Among 8 films that contain bismuth, one with an ionisation energy of 5.73 eV (tolerance 0.03 eV) is sought. Each candidate is calculated in turn at the PBE level in VASP. Values of band gap for each candidate, from earlier calculations, are listed below.

| candidate | crystal structure | film | band gap (eV) |
|---|---|---|---|
| Bi2SeO2(101) | I4/mmm | 3.7 Å | 1.7 |
| BiSeI(010) | Pnma | 8.4 Å | 1.9 |
| AlGaBiAs(11-20) | R3m | 4.3 Å | 1.3 |
| Mg3Bi2(11-20) | P-3m1 | 4.7 Å | 1.0 |
| Ga3BiAs2(100) | I-4m2 | 4.2 Å | 0.6 |
| BaLiBi(10-10) | P-62m | 14.5 Å | 0.5 |
| Al2BiAs(11-20) | R3m | 8.6 Å | 0.7 |
| GaInBiAs(11-20) | R3m | 6.7 Å | 0.2 |

In earlier results for films that contain bismuth, band gap and ionisation energy mostly increase together. Candidates are chosen accordingly. Bi2SeO2(101) is calculated first and gives 5.14 eV. Too low. Moving to a larger band gap, the next run is BiSeI(010) (band gap 1.9 eV), with a result of 5.74 eV. With this result the target of 5.73 eV is met. This is the crystal sought.